For SnPbTeSe (R3m) we search for the strain along [0001] under uniaxial stress that gives a mean nearest-neighbour distance of 3.076 Å within 0.001 Å. Each run is a rev-vdW-DF2 calculation in VASP 6.6.1. Only -3.6, -2.4, -1.2 and 0 % are available as settings for a run.

The first run, at -1.2 %, gives 3.082 Å. Our last value was too high, and since stretching a crystal usually moves its atoms apart, we know where to look next. The run at -3.6 % gives 3.077 Å. This is within the tolerance, and the search is complete after two runs.